# Screening crystals of space group P-4m2 for a set shear modulus

Which of 12 crystals of space group P-4m2 has a shear modulus of 20 GPa, within 3 GPa? We calculate the shear modulus with PET-OMat-S in UPET 0.3.1, one candidate at a time. Earlier calculations give us a starting point: the volume per atom of each candidate, shown in the table below.

| candidate | volume per atom (Å³) |
|---|---|
| TiAl2GaSb2As2 | 27.18 |
| Li12CrMoN8 | 9.57 |
| Ge2SnPb | 31.77 |
| Cd2TeS | 30.99 |
| TiNb3Co8 | 12.54 |
| Hf2AlAsTe2 | 22.67 |
| La2FeRuSi2 | 21.14 |
| V2AgSb3 | 19.75 |
| InPtSn | 22.85 |
| Fe2Co3Pd3 | 12.95 |
| Mn3Co3Pt2 | 12.65 |
| ScTaFe3Pt3 | 14.69 |

We can use what earlier results tell us about crystals of space group P-4m2. In these, the ones with a larger volume per atom mostly have a lower shear modulus, and this steers the search.

Our first calculation is for Mn3Co3Pt2, with a result of 82 GPa. Too high. The next candidate should have a larger volume per atom, so we pick Cd2TeS, with 30.99 Å³, and get 15 GPa. Too low. The next candidate should have a smaller volume per atom, so we pick TiAl2GaSb2As2, with 27.18 Å³, and get 19 GPa. This is the crystal that meets the target, found after three runs.